### A search over the strain along [0001] under uniaxial stress for the band gap of InAlN2 (P3m1)

At which strain along [0001] under uniaxial stress does the band gap of InAlN2 (P3m1) come to 0.865 eV, within 0.020 eV? This is determined here with PBE calculations carried out in FLEUR. For this question, the available settings are 0, +1, +2 and +3 %. Runs at any setting in between cannot be made.

The initial run is made at +3 % and gives 0.632 eV. With the first run at an extreme setting and its value too low, all remaining choices lay on one side. Of these, +2 % was taken next. Its result was 0.725 eV.

This moved towards the target without reaching it. Continuing in the same direction, a run at 0 % gives 0.896 eV. The runs at 0 % and +2 % fall on either side of the target, and so +1 %, lying between them, is chosen next. It yields 0.813 eV. Since the target of 0.865 eV falls between the results for 0 % and +1 %, and these are neighbouring settings, no setting in between is available to try. Neither result is within the tolerance, so the search stops here. The better of the two is 0 %, with 0.896 eV, and interpolating linearly gives about +0.4 % as the point where the target would be met.